Calculations with r2SCAN+SOC in the unnamed plane-wave code were made to find at which biaxial strain in the (100) plane the band gap of YB3O6 (Ibam) would come to 5.772 eV, with a tolerance of 0.010 eV. Calculations could be performed at -2.4, -1.2, 0, +1.2 and +2.4 %, and at these settings alone.

The value obtained in the first run, at +2.4 %, was 5.525 eV. The opening run sat at the limit of the available settings and fell short of the target. With every remaining setting lying on one side, 0 % followed and gave 5.645 eV.

The last two runs, joined by a straight line, pointed to about −2.5 %. The next run was therefore made at −2.4 %, the nearest setting available, and gave 5.774 eV. It fell within the tolerance, so the search stopped at this point.